## Biaxial strain in the (0001) plane and the minimum direct gap of SiO2 (P6_422)

This part of the data set records a search for the biaxial strain in the (0001) plane that brings the minimum direct gap of SiO2 (P6_422) to 5.924 eV, to within 0.020 eV, using calculations with WC in PySCF 2.15.1. The geometries come from an earlier relaxation with PBE and were kept as they were for the present calculations. Calculations in this data set can be run only at 0, +1.5, +3 and +4.5 %, and no intermediate settings are available.

Starting at 0 %, the value obtained is 6.290 eV. The search began at one end of the settings, where the result turned out too high. Only one direction was left open after that, and the following run, at +1.5 %, gave 6.252 eV. Since the last change helped but did not go far enough, the next calculation is placed at +3 %, beyond the previous setting. It gives 6.127 eV. A linear estimate from the last two runs places the target near +5.4 %, so the next run is made at the nearest available setting, +4.5 %. It yields 5.936 eV. That result lies close enough to the target of 5.924 eV, and no further runs were needed.